To find a crystal among 14 films that contain arsenic whose ionisation energy equals 5.446 eV within 0.050 eV, we calculated the ionisation energy candidate by candidate using HSE06@PBE in GPAW. All calculations were performed on structures that had previously been relaxed with PBE. Values of the band gap for all candidates are available from earlier calculations and are listed below.

\begin{tabular}{lrrr}
\hline
candidate & crystal structure & film & band gap (eV) \\
\hline
Al2Ga2InAs2P3(010) & Cm & 8.0 Å & 1.98 \\
AlGa2AsP2(11-20) & P3m1 & 5.9 Å & 1.13 \\
In5Sb2As3(110) & – & 11 Å, Sb at the surface & 0.84 \\
AlAs(110) & zinc blende & 10.1 Å & 1.44 \\
GaInAsP(11-20) & P3m1 & 4.1 Å & 2.55 \\
Al2AsP(11-20) & R3m & 6.0 Å & 1.01 \\
K2NaAlAs2(010) & Ibam & 22.7 Å & 1.34 \\
GaAlAs2(11-20) & R3m & 6.1 Å & 0.93 \\
Al2GaAs2P(100) & I-4m2 & 4.0 Å & 2.54 \\
AlGa3As2P2(010) & Cm & 6.0 Å & 1.03 \\
AlGa2As3(100) & Imm2 & 10.2 Å & 1.50 \\
Li3Be5Ag2As5(100) & – & 9 Å, Ag at the surface & 1.04 \\
AlGa2Sb2As(100) & Imm2 & 4.3 Å & 1.37 \\
Al5As2P3(100) & Imm2 & 7.9 Å & 2.06 \\
\hline
\end{tabular}

Earlier results for films that contain arsenic link a larger band gap to a higher ionisation energy in most cases, and this tendency served as a guide in choosing among them.

1. The search started with AlGa2Sb2As(100), whose ionisation energy comes out as 5.257 eV.
2. As the value lies below the target, the search continued with AlGa2As3(100), which has a larger band gap of 1.50 eV and gives 5.439 eV.

With agreement within the tolerance, this crystal is the one sought, found after two runs.